Among 10 films with (110) faces that contain platinum, one is sought whose density of states near the Fermi level is 1.21 states/eV per atom within 0.05 states/eV per atom. Calculations with PBE in Quantum ESPRESSO are run on one candidate after another. Earlier calculations give the mean nearest-neighbour distance for each candidate:

| candidate | crystal structure | film | mean nearest-neighbour distance (Å) |
|---|---|---|---|
| NiPtGe2(110) | Pmc2_1 | 12.4 Å | 2.4100 |
| MnFeCoPt(110) | P4mm | 6.1 Å | 2.4892 |
| PdPtSi(110) | half-Heusler | 4.1 Å | 2.4238 |
| Pt3Ir(110) | P4/mmm | 7.9 Å | 2.7015 |
| NbAl3Pt2(110) | Pmc2_1 | 11.2 Å | 2.5382 |
| Pt4Ru(110) | I4/mmm | 5.9 Å | 2.6973 |
| Fe2Co2NiPt(110) | P4/mmm | 6.1 Å | 2.4303 |
| CoNiPt2(110) | Pmmm | 8.7 Å | 2.5914 |
| PdPt(110) | I4_1/amd | 8.4 Å | 2.6990 |
| LiSc2Pt(110) | Heusler | 9.3 Å | 2.7594 |

We can use a trend seen before in films with (110) faces that contain platinum: a larger mean nearest-neighbour distance mostly comes with a higher density of states near the Fermi level. It points to the next candidate.

The search opens with Fe2Co2NiPt(110), whose density of states near the Fermi level is 0.92 states/eV per atom.

Since the result is too low, we turn to MnFeCoPt(110), which has a larger mean nearest-neighbour distance (2.4892 Å). It gives 0.64 states/eV per atom.

Against the rule of thumb, MnFeCoPt(110) ends up further from the target. The mean nearest-neighbour distance is not the only thing that matters here. Since the result is too low, we turn to CoNiPt2(110), which has a larger mean nearest-neighbour distance (2.5914 Å). It gives 1.24 states/eV per atom.

Found it after three runs. The search ends.